The density of Nb (bcc) as a function of biaxial strain in the (111) plane: locating the target

This part of the work searches over biaxial strain in the (111) plane for Nb (bcc) until its density matches 8.755 g/cm³ to within 0.006 g/cm³, using PBEsol calculations in the unnamed code. Runs are only possible at -2.4, -1.2, 0, +1.2 and +2.4 %.

At 0 %, the starting point, the result is 8.824 g/cm³. Our current value is too high, and stretching a crystal usually lowers its density. That tells us which side to search, so the next setting was +1.2 %, giving 8.806 g/cm³. Since the last step was in the right direction but too short, we pushed on to +2.4 %, which gives 8.752 g/cm³. That result falls inside the tolerance, which completes the search. For exactly 8.755 g/cm³, interpolation between the runs gives a setting of about +2.33 %.